To find the biaxial strain in the (0001) plane that brings the band gap of Al3Ga5Se6S2 (P3m1) to 0.609 eV, within a tolerance of 0.020 eV, a sequence of PBE+D3(BJ) calculations was run with GPAW 26.7.0. In practice this question can only be addressed at -1, 0, +1 and +2 %, since these are the only settings at which runs are possible.

Starting at -1 %, one obtains 1.077 eV. A value that is too high at the very end of the range leaves only the settings on one side to be tried, and the search accordingly moved to 0 %, where the result was 1.001 eV. Moving in the right direction without yet reaching the target, the search proceeds to +2 %, where the result is 0.623 eV. This lies within the tolerance, and the search ended there.